This brief records a search for the biaxial strain in the (11-20) plane that brings the strain normal to the plane of InSb (wurtzite) to 0.788 %, to within 0.070 %, using PBE as implemented in VASP. Results can be obtained at -1, -0.5, +0.5 and +1 %. Intermediate or additional settings are not available.

The run at +1 % returns -0.687 %. At this stage the result is too low. It is known that a crystal that is stretched in a plane usually gets thinner across it. The search therefore moves to +0.5 %, where the value is -0.368 %.

A linear estimate from the last two results places the target near -1.31 %. At -1 %, the closest setting available, the value is 0.757 %. This lies within the tolerance, and the search ends here.